Here we go through 14 crystals of space group Fm-3m, calculating the minimum direct gap of one at a time with r2SCAN in GPAW 26.7.0, until one reaches 2.9 eV within 0.2 eV.

Earlier calculations give the formation energy for every candidate, as listed here.

```
candidate  formation energy (eV/atom)
K2SnBr6                        −1.482
Tl2SeBr6                       −0.680
CaSn2PbO6                      −1.942
Cs2SnBr6                       −1.584
KLaHf2O6                       −3.447
K2GeBr6                        −1.345
Mg2ZrSnO6                      −2.238
Na3InF6                        −2.802
Na3Bi                          −0.492
Rb2SiF6                        −3.379
LuAl2BiO6                      −2.750
HfTiPb2O6                      −2.606
Ba2ScNbS6                      −1.944
Rb2SnBr6                       −1.530
```

Earlier work on crystals of space group Fm-3m shows that their minimum direct gaps mostly fall as their formation energies grow, so the formation energy of a candidate is a fair guide to its minimum direct gap.

The search begins with K2GeBr6. Its calculated minimum direct gap is 0.9 eV. Since the value is too low, we move to Mg2ZrSnO6, which has a lower formation energy (−2.238 eV/atom). The result is 1.7 eV. This is too low, so we go to a crystal with a lower formation energy: LuAl2BiO6, whose formation energy is −2.750 eV/atom. It gives 3.0 eV. This crystal is the one we were looking for.